Which of 12 crystals that contain aluminium has an effective hole mass of 1.23 mₑ, within 0.04 mₑ? We calculate the effective hole mass with PBEsol in VASP, one candidate at a time. For each candidate we already have the band gap from previous calculations:

| candidate | band gap (eV) |
|---|---|
| Al5In2Sb3AsP3 (Cm) | 0.6 |
| Al2Ga4SbAs3P2 (Cm) | 0.4 |
| Al4In2SbAs3P2 (Cm) | 0.8 |
| Al5GaAs6 (Cm) | 1.3 |
| Sc2AlInN4 (P3m1) | 1.7 |
| HfAl2SnO6 (R3) | 2.7 |
| Al5In2P7 (I-4m2) | 1.3 |
| AlGaIn4P6 (P1) | 1.0 |
| NbAlO4 (P2_1/c) | 1.7 |
| AlGa2As3 (Pm) | 0.8 |
| Al5In3As8 (P3m1) | 0.6 |
| Al3AsP2 (Cc) | 1.4 |

We can narrow the search with a trend seen in earlier results for crystals that contain aluminium: those with a larger band gap mostly also have a larger effective hole mass.

A first calculation for AlGaIn4P6 gives 0.18 mₑ. That is too low. Moving to a larger band gap, we take HfAl2SnO6, whose band gap is 2.7 eV. Its result is 1.25 mₑ. The search ends here, as this crystal matches what we were looking for.